### Finding a wanted band gap among crystals that contain zinc

Which of 14 crystals that contain zinc has a band gap of 3.1 eV, within 0.1 eV? You calculate the band gap for one candidate at a time with PBE in Quantum ESPRESSO 7.5.

We start from known values. The next table gives the mean nearest-neighbour distance of each candidate from earlier work.

```
candidate      structure  mean nearest-neighbour distance (Å)
Mg2ZnCdAgAu         P3m1                                 2.79
Zn3CuAg             P3m1                                 2.52
Mg3Zn3TeSe3S2       P31m                                 2.46
Zn5CuO6             P3m1                                 1.99
La4ZnPdO8           C2/m                                 2.16
ZnGeN2              R-3m                                 2.10
HfZn4SiO8            I-4                                 1.85
Ta2Zn2O7            C2/m                                 1.89
ZnCdC2O6             R-3                                 1.49
ZnCu2O3             Pmmn                                 1.96
Mg2Zn3Hg3S8         P3m1                                 2.44
ZrZn4Si2GeN8          P1                                 1.87
Zn4CdO5              R3m                                 2.01
Mg2ZnCdS4          I-42m                                 2.42
```

We pick candidates with a simple rule that holds for crystals that contain zinc: a larger mean nearest-neighbour distance usually comes with a smaller band gap.

1. ZnGeN2 comes first, with a band gap of 0.7 eV.
2. The value is too low. Next is ZnCdC2O6, whose mean nearest-neighbour distance of 1.49 Å is smaller, and the result is 3.1 eV.

The value is close enough to 3.1 eV, so this crystal is the answer.